**Matching a target minimum direct gap within crystals that contain boron**

The aim is to identify, among 16 crystals that contain boron, a crystal with a minimum direct gap of 2.0 eV within 0.2 eV, calculating the minimum direct gap of one candidate after another with MS2 in GPAW. Values of the volume per atom from earlier calculations are available for all candidates and are shown below.

```
candidate    structure  volume per atom (Å³)
GaBN2             P3m1                  8.80
BAs        zinc blende                 13.61
B2PN               R3m                  8.74
AlBAs2           P-4m2                 18.04
BAsO4              I-4                 11.44
AlBN2            P-4m2                  8.05
GaBN2              R3m                  8.81
BN           NiAs type                  5.32
InBO3             R-3c                 10.49
B4Sb2AsP         I-42m                 15.02
AlB2AsP2          P3m1                 15.08
InBN2            P-4m2                  9.88
BN           rock salt                  5.27
BP            wurtzite                 11.59
GaB2P3           I-4m2                 14.30
BN         zinc blende                  5.84
```

For crystals that contain boron, earlier calculations indicate that where the volume per atom is larger, the minimum direct gap is mostly smaller. This trend steers the search.

Starting with BAs, the calculation gives 3.9 eV. As the result is too high, the search moves to a larger volume per atom and takes AlB2AsP2 (15.08 Å³), which comes out at 2.1 eV. This meets the target of 2.0 eV within the tolerance, so this crystal is the match, after two runs.